### Determination of the share of S replaced by P at which YS (rock salt) attains a specified mean nearest-neighbour distance

Calculations with PET-OMAD-S in UPET 0.3.1 are used to establish the share of S replaced by P that gives YS (rock salt) a mean nearest-neighbour distance of 2.777 Å, to within 0.004 Å. The available settings are restricted to 0, 25, 50, 75 and 100 %.

At 25 %, a value of 2.747 Å is obtained. As the result is too low and a single run does not indicate the direction, a second calculation is performed at 50 %, yielding 2.765 Å.

From a straight line through the two latest points, the target is expected at about 67 %. A run at 75 %, the nearest possible setting, gives 2.784 Å. The search ends without a suitable setting. The neighbouring settings 50 % and 75 % give results on either side of the target, 2.777 Å, and both lie outside the tolerance. The nearest result, 2.784 Å, belongs to 75 %. Linear interpolation places the target at about 66 %.